The aim is to find the share of Li replaced by Hg at which LiGaTe2 (R3m) has a distance to the site's neighbours of 2.8414 Å, within 0.0005 Å. Method: r2SCAN+rVV10 in the unnamed code. The search is limited to 0, 7.69, 14.29 and 25 %, as runs at other settings are not possible.

The first run, at 25 %, gives 2.8487 Å.
Starting at the extreme setting left a value that is too high. Every remaining setting lies on one side. The next run uses 7.69 % and gives 2.8405 Å.
The target lies between the results at 7.69 % and 25 %. The next run, at 14.29 % between them, gives 2.8417 Å.
The result lies within the tolerance, so no further run is needed.

All runs described above are collected here in the order of execution.

| share replaced (%) | mean distance to neighbours (Å) |
|---|---|
| 25 | 2.8487 |
| 7.69 | 2.8405 |
| 14.29 | 2.8417 |